**Setting the pressure to reach a wanted lattice parameter a for SiGe15 (Pm)**

We want the pressure that brings the lattice parameter a of SiGe15 (Pm) to 6.8590 Å, with a tolerance of 0.0040 Å. To find it, we run calculations with PBEsol in GPAW 26.7.0 at several settings. The available settings are limited to 0, 1, 2 and 3 GPa.

At 0 GPa, the first calculation gives 6.9187 Å. With the result too high, we use a piece of physics: pressure usually shortens the lattice parameters. That puts the next setting at 2 GPa, and the calculation gives 6.8574 Å. This is within the tolerance. The answer is 2 GPa, with 6.8574 Å, found after two runs.